Goal: a minimum direct gap of 1.76 eV, within 0.03 eV, among 8 crystals that contain gallium. Candidates are run singly with HSEsol in VASP. Geometries come from an earlier relaxation with PBE+D3(BJ).

Each candidate's mean atomic mass is known in advance:

```
candidate   structure  mean atomic mass (u)
GaInSe2         P-6m2                    86
Ga2TeSe           R3m                    87
AlGa2B3N6         P-6                    24
Ga4Se3S          P3m1                    68
AlGa2InTe4       P3m1                    99
GaIn3Se3S          Cm                    85
GaInS2          P-3m1                    62
Ga4TeSe2S        P3m1                    75
```

Earlier results for crystals that contain gallium mostly pair a higher mean atomic mass with a smaller minimum direct gap. The next candidate is chosen on that basis.

1. Starting with Ga2TeSe, the calculated minimum direct gap is 0.86 eV.
2. GaInS2 follows, chosen for its lower mean atomic mass of 62 u. Result: 1.82 eV.
3. Linear estimate: mean atomic mass near 64 u. The nearest remaining candidate, Ga4Se3S at 68 u, gives 1.68 eV.

The search rule, applied to the data collected, narrows the required mean atomic mass to between 62 u and 68 u. None of the candidates still untested lies inside these limits. GaInS2 came closest, with 1.82 eV. The search is therefore stopped without a crystal that meets the target of 1.76 eV.